Finding a crystal with a chosen formation energy among crystals of space group Cm

The formation energy of 8 crystals of space group Cm is to be calculated with PBE+D3 in CP2K, one candidate at a time, until one meets -0.236 eV/atom within 0.030 eV/atom.

Values of the volume per atom from earlier calculations are available for all candidates and appear in the table that follows.

| candidate | volume per atom (Å³) |
|---|---|
| Al2InAs2P | 24.0 |
| Al4GaInN6 | 11.5 |
| Zn3CdHg2Te6 | 31.9 |
| Zn4B3SbO10 | 11.6 |
| Zn3CdHg2O6 | 14.7 |
| Zn3CdHg2Se6 | 25.8 |
| Zn3CdHg2S6 | 22.4 |
| In3AsP2 | 27.1 |

Since earlier results for crystals of space group Cm show a larger volume per atom mostly accompanying a higher formation energy, the search among them relied on this tendency.

We begin with Zn3CdHg2S6, which gives -0.600 eV/atom.

The value falls short of the target, so the next candidate has a larger volume per atom. This is In3AsP2, with 27.1 Å³, and it gives -0.250 eV/atom.

This is the crystal that was sought, and the search ends here.